### Searching crystals that contain silver for a target density

Which of 10 crystals that contain silver reaches a density of 6.78 g/cm³ within 0.20 g/cm³? I address this with PBEsol calculations in VASP, one candidate after another. Below, the candidates are listed with their mean atomic mass, which is already known.

```
candidate,mean atomic mass (u)
ZnAgPS4 (I-4),47.49
HfAg2PbO4 (P-3m1),83.18
ZnAgPO4 (I-4),38.32
AgAuTe (Cmcm),144.15
SrAg (P4/mmm),97.75
Ag3PS4 (Pmn2_1),60.35
Ag2Ru (antifluorite),105.60
AlAgHg2Te4 (I-42m),130.80
NaAg4Sn2 (R-3m),98.84
Ag2GePbS4 (Aem2),77.98
```

For crystals that contain silver, earlier results indicate that the density is mostly higher where the mean atomic mass is higher. This guides my choice.

1. I begin with ZnAgPS4 and find a density of 3.69 g/cm³.
2. With the result below the target, I move to SrAg, whose mean atomic mass of 97.75 u is higher. The calculation gives 5.71 g/cm³.
3. Following a straight line through the last two results, the target should lie near a mean atomic mass of 124.37 u. The closest remaining candidate, AlAgHg2Te4 at 130.80 u, gives 6.75 g/cm³.

This crystal matches the target of 6.78 g/cm³ within the tolerance, so it is the one I was looking for. The search took three runs.